Using VASP 6.6.1 with r2SCAN, runs for InS (I4/mmm) at different values of pressure are made until the density comes within 0.008 g/cm³ of 5.521 g/cm³. Runs can be done at 0, 0.5, 1 and 1.5 GPa only.

The search starts at 0 GPa, which gives 5.453 g/cm³. Result too low at this point. It is known that pressure raises the density. Following that, 0.5 GPa was tried and gave 5.495 g/cm³. The target should fall at about 0.81 GPa, going by a straight line through the last two runs. 1 GPa is the nearest available choice and gives 5.535 g/cm³. Outcome: nothing within tolerance. Results for the neighbouring settings 0.5 GPa and 1 GPa lie on either side of 5.521 g/cm³. 1 GPa comes closest with 5.535 g/cm³, and a straight line between the two reaches the target at about 0.82 GPa.